### InAlSb2 (Cm): finding the strain along [001] under uniaxial stress that gives the wanted uniaxial stress

We want the uniaxial stress of InAlSb2 (Cm) to be -0.44 GPa, give or take 0.10 GPa. The setting we change is the strain along [001] under uniaxial stress. Each run is a MACE-MPA-0 calculation in MACE. Pick from -2, -1, +1 and +2 %. Those are the only settings we can run.

We start at +2 %. The result is 1.01 GPa. With the value too high, we look to what we know: more stretching needs more tensile stress. This points to -1 %, which gives -0.49 GPa. This is close enough to the target of -0.44 GPa, and we stop after two runs. To hit exactly -0.44 GPa, interpolation between the runs suggests about -0.90 %.